Which pressure gives SiC (P3m1) the wanted lattice parameter c

At which pressure does the lattice parameter c of SiC (P3m1) reach 24.8275 Å, within 0.0300 Å? We answer this with PET-MAD-S 1.6 calculations in UPET. The calculations can be set up for the following settings and no others: 0, 5, 10 and 15 GPa.

Starting at 0 GPa gives 25.1878 Å. The value so far is too high. Since pressure usually shortens the lattice parameters, the next run uses 5 GPa. It gives 24.9915 Å. A straight line through the last two runs reaches the target at about 9.2 GPa. The nearest available setting is 10 GPa, which gives 24.8123 Å. The run at 10 GPa gives 24.8123 Å and meets the target. In total the search needed three runs.